**Which of the crystals that contain ruthenium has the wanted volume per atom**

We search among 11 crystals that contain ruthenium for one with a volume per atom of 12.559 Å³ within 0.080 Å³, computing one candidate after the other with SevenNet-0 in SevenNet 0.13.0.

We start from the known mean atomic mass of all candidates:

| candidate | mean atomic mass (u) |
|---|---|
| SrRu2SnO6 (Fm-3m) | 50.4 |
| Al4Ni2RhRu (R-3m) | 53.7 |
| Ru11Mo (Pmm2) | 100.6 |
| TaRuO4 (P2_1/c) | 57.7 |
| Sr2TiRuO6 (I4/m) | 42.0 |
| PtRu5 (Pmmn) | 116.7 |
| RuRe3 (Imm2) | 164.9 |
| Al5CoCuIrRu2 (Pm) | 65.2 |
| BaRu2SnO6 (Imm2) | 55.4 |
| Ni4RuSi10 (R-3m) | 41.1 |
| SrRu2PbO6 (P4mm) | 59.3 |

Among crystals that contain ruthenium, a higher mean atomic mass mostly goes with a larger volume per atom, according to earlier results. This guides our choice of candidates.

1. RuRe3 comes first. Its volume per atom is 14.771 Å³.
2. Too high, so we turn to a lower mean atomic mass and pick Ru11Mo (100.6 u). The result is 14.167 Å³.
3. The value lies above the target, so the next candidate has a lower mean atomic mass: SrRu2SnO6 at 50.4 u, giving 12.531 Å³.

With this the target 12.559 Å³ is reached, and this crystal is our answer. The search uses three runs.